This section looks among 10 crystals that contain potassium for one whose volume per atom lies within 2.0 Å³ of 14.6 Å³. Each candidate was calculated in turn with PBE in CP2K.

For all candidates the mean atomic mass is known beforehand, as shown here.

| candidate | structure | mean atomic mass (u) |
|---|---|---|
| KBa6Sc | P-6m2 | 113.50 |
| KNaPbP2 | P-4m2 | 66.25 |
| CsKAu2 | P4/mmm | 141.49 |
| K2Ba3Ca3 | R3m | 76.30 |
| K4ZnP2 | R-3m | 40.53 |
| RbKSn2O3 | R-3m | 58.57 |
| KScTi2O6 | Amm2 | 27.58 |
| KNaPt4Se3S3 | Cm | 97.96 |
| KLiTa2O6 | R32 | 50.39 |
| K3CrAgSeO8 | P3m1 | 34.58 |

For crystals that contain potassium, earlier results indicate that the volume per atom is mostly larger where the mean atomic mass is higher. I chose the candidates accordingly.

A first calculation for RbKSn2O3 gave 24.3 Å³. As the result was above the target, the next candidate needed a lower mean atomic mass. K3CrAgSeO8, with 34.58 u, gave 17.2 Å³. The value was too high. KScTi2O6 has a lower mean atomic mass (27.58 u) and gave 12.3 Å³. The results and the search rule place the wanted crystal at a mean atomic mass between 27.58 u and 34.58 u. Because no untried candidate lies in that range, the search ends here after three runs. Of the crystals computed, KScTi2O6 came nearest, at 12.3 Å³.